We look for a crystal with a formation energy of −0.49 eV/atom, within 0.10 eV/atom, among 13 crystals that contain titanium. Candidates are calculated one at a time with MACE-MPA-0, using MACE. The table below lists the mean nearest-neighbour distance of every candidate, taken from earlier calculations.

```
candidate           mean nearest-neighbour distance (Å)
TiFe3N (Pm-3m)                                    2.043
HfTiNbN3 (Cmcm)                                   2.190
Ti3MoSi2 (Fmm2)                                   2.559
TiNbC2 (P-3m1)                                    2.236
Ti2O (CdI2 type)                                  2.149
TiNbMoSi6 (P2)                                    2.547
TiMoGe4 (P2/c)                                    2.642
HfTiGe2O6 (P4/mmm)                                2.102
CaTiO3 (R-3)                                      1.970
ZrHfTiN3 (I4mm)                                   2.196
Ti5NiSiPbB (Pm)                                   2.455
Mg2TiGeS6 (R3)                                    2.384
CaHfTiSnO6 (F-43m)                                2.147
```

The selection is guided by a trend seen in earlier results for crystals that contain titanium: a larger mean nearest-neighbour distance mostly comes with a higher formation energy.

First, Mg2TiGeS6 is calculated, giving −0.93 eV/atom. This is too low, so the next candidate has a larger mean nearest-neighbour distance: Ti5NiSiPbB, whose mean nearest-neighbour distance is 2.455 Å. It gives −0.43 eV/atom. The search ends with Ti5NiSiPbB, whose value of −0.43 eV/atom meets the target after two runs.